Finding the biaxial strain in its plane that gives PbIF (single layer) a target minimum direct gap

We look for the biaxial strain in its plane at which PbIF (single layer) has a minimum direct gap of 2.77 eV, within 0.01 eV, using PBE calculations in VASP. Calculations are available only at the following settings: -1.5, -0.75, 0, +0.75 and +1.5 %.

At -1.5 %, the result is 2.79 eV. Starting at an extreme setting gave a value above the target. The remaining candidates therefore all lie on one side, and -0.75 % is tried next. The result is 2.77 eV. Here the result meets the tolerance, and the search ends.